Which of 11 crystals of space group Cmcm had a density of 19.47 g/cm³, within 0.40 g/cm³? To find out, we calculated the density of one candidate at a time, using AM05 in VASP 6.6.1.

We already had the mean atomic mass of all candidates, as shown in the table below.

| candidate | mean atomic mass (u) |
|---|---|
| Cs2PbO3 | 86.84 |
| NiCu2 | 61.93 |
| AlCu2 | 51.36 |
| ZrHfAl6 | 53.95 |
| Rb2PbO3 | 71.02 |
| TiCu2 | 58.32 |
| Pd | 106.42 |
| K2PbO3 | 55.57 |
| Re3B | 142.36 |
| Cu2Pt | 107.39 |
| NiB | 34.75 |

From earlier results we knew that, for crystals of space group Cmcm, the density mostly rose with the mean atomic mass. So when we needed a higher density, we looked at candidates with a higher mean atomic mass.

The first candidate was NiCu2, and its density came out as 9.39 g/cm³. Since the value was too low, the next candidate needed a higher mean atomic mass. We took Cu2Pt (107.39 u), which gave 14.06 g/cm³. The result was below the target. We therefore picked Re3B, with a higher mean atomic mass of 142.36 u, and got 19.44 g/cm³. This was the crystal we had been looking for, so the search stopped here.